Goal: a band gap of 2.18 eV, within 0.10 eV. Candidates: 11 crystals of space group P6_3mc that contain sulfur. Method: HSE06 in VASP 6.6.1, one candidate per run. Geometry: relaxed with PBEsol before the calculations shown here. The table below gives the mean atomic mass of all candidates. These values are known beforehand.

| candidate | mean atomic mass (u) |
|---|---|
| MgS | 28 |
| Mg2SeS | 40 |
| Zn2SeS | 60 |
| ZnS | 49 |
| Hg2TeS | 140 |
| Zn2TeS | 73 |
| Zn3SeS2 | 57 |
| Cd2SeS | 84 |
| Cd2TeS | 96 |
| Mg2TeS | 52 |
| CdS | 72 |

Among crystals of space group P6_3mc that contain sulfur, earlier results link mean atomic mass and band gap: those with a higher mean atomic mass mostly have a smaller band gap. This helps us pick.

We calculate Hg2TeS first. It gives 0.00 eV. Too low. We move to a lower mean atomic mass and pick Cd2SeS, whose mean atomic mass is 84 u. This gives 1.76 eV. A straight line through the last two results puts the target at a mean atomic mass of about 71 u. Of the remaining candidates, CdS comes nearest (72 u). It gives 2.24 eV. Result: CdS, with 2.24 eV. That meets the target. Runs used: three runs.